The aim is to find the pressure at which the lattice parameter c of Al2PBr (R-3m) reaches 20.1332 Å, within 0.0100 Å. Calculations with PET-OMat-S in UPET 0.3.1 answer this. Only the settings 0, 0.5, 1, 1.5 and 2 GPa were available for the runs.

The first run, at 1 GPa, gives 20.0099 Å.

The value obtained so far is too low. Since pressure usually shortens the lattice parameters, the search moves to 0 GPa. This run gives 20.1298 Å. The tolerance is met, and the search stops after two runs.